We look for the number of layers at which the minimum direct gap of SnO (Pnma) reaches 2.572 eV within 0.030 eV, and answer this with optB88-vdW calculations in CP2K. A relaxation with rVV10 provides the crystal structures used here. The available settings are 1, 2, 3 and 4 layers, and no others.

At 1 layer, the first run yields 2.982 eV.

A first result above the target at the outermost setting leaves only one direction open. The search therefore turns to 2 layers and finds 2.584 eV. This lies within the tolerance of the target, so the search ends.